### Worked example: searching films with (10-10) faces for a given surface energy

Among 11 films with (10-10) faces, we search for one with a surface energy of 1.66 J/m² within 0.09 J/m², calculating each candidate separately with PBE in the unnamed plane-wave code. From earlier calculations we already have the mean nearest-neighbour distance for every candidate:

| candidate | crystal structure | film | mean nearest-neighbour distance (Å) |
|---|---|---|---|
| TaNb5N6(10-10) | P-62m | 4.4 Å | 2.12 |
| NiPdSi(10-10) | P-62m | 21.2 Å | 2.36 |
| ZrHf5N6(10-10) | P-62m | 9.5 Å | 2.19 |
| Ga5InAs3P3(10-10) | P31m | 18.1 Å | 2.42 |
| CuAu5Sn6(10-10) | P-3m1 | 11.4 Å | 2.77 |
| NiMoP2(10-10) | P6_3/mmc | 8.7 Å | 2.32 |
| CuPd3Sn4(10-10) | P-3m1 | 3.6 Å | 2.60 |
| Cs2BrCl(10-10) | R-3m | 4.4 Å | 3.29 |
| MnPtTe2(10-10) | P-3m1 | 7.4 Å | 2.69 |
| PtSb2(10-10) | P-3m1 | 6.9 Å | 2.64 |
| TiTaN2(10-10) | P-3m1 | 7.6 Å | 2.11 |

Earlier results for films with (10-10) faces show that those with a larger mean nearest-neighbour distance mostly have a lower surface energy. This guides the choice of the next candidate.

To start, we take CuAu5Sn6(10-10), which gives 0.59 J/m². To bring the value up, the next candidate has a smaller mean nearest-neighbour distance: Ga5InAs3P3(10-10) (2.42 Å). It returns 0.48 J/m². Here the rule of thumb fails: Ga5InAs3P3(10-10) lies further from the target, so more than mean nearest-neighbour distance matters. The search proceeds. As the value falls short of the target, the next candidate should have a smaller mean nearest-neighbour distance. This is TiTaN2(10-10), at 2.11 Å, which gives 1.84 J/m². A straight line through the last two results puts the target at a mean nearest-neighbour distance of about 2.15 Å. Of the remaining candidates, TaNb5N6(10-10) (2.12 Å) comes nearest and gives 2.87 J/m². The value for TaNb5N6(10-10) went the wrong way, which shows that mean nearest-neighbour distance alone does not decide the outcome. We go on. To bring the value down, NiPdSi(10-10) is calculated (mean nearest-neighbour distance 2.36 Å, larger): 1.71 J/m². This is the crystal we were looking for, so the search ends.